Which of 12 crystals of space group Cm that contain sulfur has a band gap of 1.228 eV, within 0.060 eV? The band gap is calculated with PBEsol in Quantum ESPRESSO 7.5, one candidate at a time.

We already have the mean atomic mass for all candidates, as listed here.

| candidate | mean atomic mass (u) |
|---|---|
| Ge3PbS4 | 69.2 |
| Mg4Te3S | 64.0 |
| Zn5CdTeSeS4 | 64.5 |
| Zn3Cd5S8 | 63.4 |
| Zn2Be2Te3S | 70.5 |
| MnCdSeS | 69.6 |
| Zn4Te3S | 84.5 |
| MgZnS2 | 38.5 |
| ZnHg3S4 | 99.4 |
| Tl3AsSe2S | 125.4 |
| ZnCd3Se3S | 83.9 |
| Bi4Te3S3 | 131.5 |

In previous results for crystals of space group Cm that contain sulfur, the band gap is mostly smaller when the mean atomic mass is higher. That trend guides which candidate to try. Candidate 1 is Bi4Te3S3. The calculation gives 0.478 eV. The result is too low. We move to a crystal with a lower mean atomic mass, ZnHg3S4 (99.4 u), which gives 0.000 eV. For ZnHg3S4 the value went the wrong way. This shows that mean atomic mass is only a rough guide, and the search continues. Since the value lies below the target, we take Zn3Cd5S8, whose mean atomic mass is lower at 63.4 u. Its result is 1.229 eV. So this crystal meets the target 1.228 eV, and no further candidates need to be checked.